A series of PET-OMat-S calculations with UPET was used to identify the biaxial strain in the (10-10) plane at which the volume per atom of Li2GaNi3 (R-3m) comes to 13.100 Å³, within 0.020 Å³. Calculations are available only at the following settings: -1, 0, +1 and +2 %.

An initial calculation at -1 % yields 12.931 Å³. Because stretching a crystal usually gives it more volume, a value that is too low indicates on which side the target lies. The next run was therefore made at 0 % and yielded 13.091 Å³. This lies within the tolerance of the target value, and the search therefore stops here.